At which strain along [1-100] under uniaxial stress does TiMoCN (P3m1) reach a uniaxial stress of 2.219 GPa, within 0.500 GPa? This is answered with PBE calculations in VASP. Only the settings -1, -0.5, +0.5 and +1 % are available for calculation.

At -0.5 %, the first run yields -2.315 GPa.
The search has so far given a value that is too low. We used the fact that more stretching needs more tensile stress to choose the next setting. That setting is +1 %. The result is 4.486 GPa.
Drawing a straight line through the last two runs gives about +0.50 %. At +0.5 %, the nearest available setting, the result is 2.254 GPa.
This result matches the target of 2.219 GPa within the tolerance. The search ends here, after three runs.